To find where the density of TaNb4N5 (Amm2) equals 9.62 g/cm³ within 0.02 g/cm³, we vary the biaxial strain in the (001) plane and calculate each setting with r2SCAN in VASP 6.6.1. We compute this quantity only at -1.6, -0.8, 0, +0.8 and +1.6 %.

The search begins at 0 %, which yields 9.53 g/cm³. The value so far is too low. Since stretching a crystal usually lowers its density, the next run uses -0.8 %, which gives 9.63 g/cm³. With this value inside the tolerance around the target of 9.62 g/cm³, the search concludes. By interpolation between the runs, the exact target of 9.62 g/cm³ corresponds to about -0.720 %.